### Finding the share of Br replaced by I that gives CaBr2 (Pnnm) a chosen lattice parameter c

At which share of Br replaced by I does the lattice parameter c of CaBr2 (Pnnm) reach 4.3474 Å, within 0.0100 Å? This section answers the question with r2SCAN calculations in VASP 6.6.1. Keep in mind that the settings are fixed in advance. Only 0, 12.5, 62.5, 75 and 100 % can be used.

The search begins with a run at 100 %, which gives 4.6278 Å. The first run was made at an extreme setting, and the result was above the target. This leaves settings on one side only. We therefore try 62.5 % next and obtain 4.5253 Å. That step was in the right direction, but short of the target. A run further on, at 0 %, gives 4.3433 Å. With this result close enough to 4.3474 Å, the search ends after three runs.